### Search among crystals of space group P4/mmm for a given longitudinal speed of sound

Of 9 crystals of space group P4/mmm, one is sought whose longitudinal speed of sound comes to 6.80 km/s, within 0.10 km/s. Each candidate is calculated in turn with r2SCAN in the unnamed plane-wave code.

The table gives the volume per atom of the candidates, known from earlier calculations.

```
candidate,volume per atom (Å³)
ZrAl6W,16.007
Ti2RuMo,15.040
Y2InCu,24.126
ZrVC2,11.097
Al5CuRuW,14.068
Rb2TaNbO6,13.153
TiGa,15.443
SrCaTe2,35.207
TiAlW2,15.704
```

Among crystals of space group P4/mmm, a larger volume per atom has mostly gone with a lower longitudinal speed of sound in earlier results, and the search uses this as a guide. Starting with Y2InCu, the result is 4.32 km/s. Too low, so the search moves to a smaller volume per atom. The choice is ZrVC2, with 11.097 Å³, which gives 8.92 km/s. The last two results, joined by a straight line, call for a volume per atom near 17.102 Å³. Among those left, ZrAl6W (16.007 Å³) is closest. It gives 6.85 km/s. The result lies within the tolerance, so this crystal is the one sought. The search took three runs.